### Tuning the band gap of AlP (wurtzite) by strain along [11-20] under uniaxial stress

At which strain along [11-20] under uniaxial stress does the band gap of AlP (wurtzite) reach 1.81 eV, within 0.02 eV? This was determined by PBE calculations in VASP. Runs can be carried out at 0, +1, +2 and +3 % and at no other settings.

At 0 %, the initial calculation yields 1.96 eV. With the first run at the outermost setting and its value too high, only settings on the opposite side are left to consider. The next run, at +2 %, gives 1.69 eV.

A linear estimate from the last two results places the target near +1.1 %, so the next run is made at +1 %, yielding 1.82 eV. This result is close enough to the target, within the stated tolerance, and the search ends at this point.

The following table gives all runs described above, in the order in which they were made.

| strain (%) | band gap (eV) |
|---|---|
| 0 | 1.96 |
| 2 | 1.69 |
| 1 | 1.82 |